## Determination of the biaxial strain in the (001) plane yielding a specified density for KLaRuO4 (I4mm)

A density of 5.729 g/cm³, within 0.020 g/cm³, was sought for KLaRuO4 (I4mm) by varying the biaxial strain in the (001) plane. All runs were performed with PBE in CP2K 2026.2. The settings available for the runs are limited to 0, +1.5, +3 and +4.5 %.

Initially, a value of 5.848 g/cm³ was obtained at 0 %. Because stretching a crystal usually lowers its density, a value that is too high indicates on which side the next setting should lie. Accordingly, +3 % was tried, with a result of 5.612 g/cm³. A straight line through the last two runs reaches the target at about +1.5 %. The nearest available setting, +1.5 %, gave 5.726 g/cm³. The target of 5.729 g/cm³ was thus met within the tolerance, and no further runs were made.